The task: find the biaxial strain in the (0001) plane that gives Cr2SbTe (P-6m2) a strain normal to the plane of 2.39 %, within 0.20 %. We calculate with r2SCAN+rVV10 in VASP. The runs exist for -2.4, -1.2, +1.2 and +2.4 %, and for no other settings.

Run one uses +2.4 % and yields −1.92 %. Physics points the way here: a crystal that is stretched in a plane usually gets thinner across it. With the value too low, we pick +1.2 %. The result is −1.00 %. A straight line through the last two runs reaches the target at about −3.2 %. The nearest available setting is −2.4 %. It gives 2.42 %. That is close enough to 2.39 %, and we stop here after three runs.

The table below gives the runs in the sequence they were made.

| strain (%) | normal strain (%) |
|---|---|
| 2.4 | −1.92 |
| 1.2 | −1.00 |
| −2.4 | 2.42 |